At which strain along [0001] under uniaxial stress does the transverse strain of LiFeN (P6_3mc) come to 0.057 %, within 0.010 %? This is determined by calculations with PBEsol in VASP 6.6.1. No settings other than -1.5, -0.75, +0.75 and +1.5 % can be run.

At +1.5 %, the first calculation yields −0.113 %. The result so far is too low, and a crystal that is stretched in one direction usually shrinks across it. On that basis the search continues with +0.75 %, which returns −0.059 %. A straight line through the two latest points meets the target near −0.86 %, so −0.75 % is chosen. Result: 0.063 %. This is within tolerance of the target, and the search ends.